Worked example: which number of layers yields the wanted band gap for SnS2 (P6_3mc)

We want the number of layers at which SnS2 (P6_3mc) has a band gap of 1.63 eV. A deviation of up to 0.02 eV is acceptable. The calculations use rSCAN in VASP. Before these calculations, all structures had been relaxed with PBE+D3(BJ). The allowed settings are 1, 2, 3 and 5 layers, and no others.

At 2 layers, the calculation gives 1.74 eV.

We are above the target. To find the direction, we make a second run at 1 layer. It yields 1.88 eV.

Going that way made things worse. So we go the other way, to 3 layers, and obtain 1.62 eV.

This lies within the tolerance, so we are done.